The aim was to identify which of 9 crystals that contain aluminium had a band gap of 8.51 eV within 0.20 eV. Candidates were calculated one after the other with HSE06 in VASP. The geometries were taken from an earlier relaxation with r2SCAN. The table below gives the known mean atomic mass of each candidate.

| candidate | mean atomic mass (u) |
|---|---|
| V2AlBiO8 (P-1) | 38.82 |
| ScAl2GeNO (R-3m) | 33.59 |
| YSc4AlIn2N8 (C2/m) | 39.84 |
| Al2Ga3Sb4As (Imm2) | 82.51 |
| Al2CO (R-3m) | 20.49 |
| Al11InO17 (P6_3/mmc) | 23.57 |
| YSc2AlInN5 (Imm2) | 39.07 |
| Al3GaSb4 (Pmm2) | 79.71 |
| LiAlO2 (R-3m) | 16.48 |

For crystals that contain aluminium, earlier results indicated that the band gap was mostly smaller when the mean atomic mass was higher. The choice of candidates followed this trend. First, 3.13 eV was obtained for V2AlBiO8. The result fell short of the target, so a candidate with a lower mean atomic mass was calculated next. For LiAlO2, with 16.48 u, the result was 8.43 eV. The search among crystals ended here, as this candidate matched the target within the tolerance.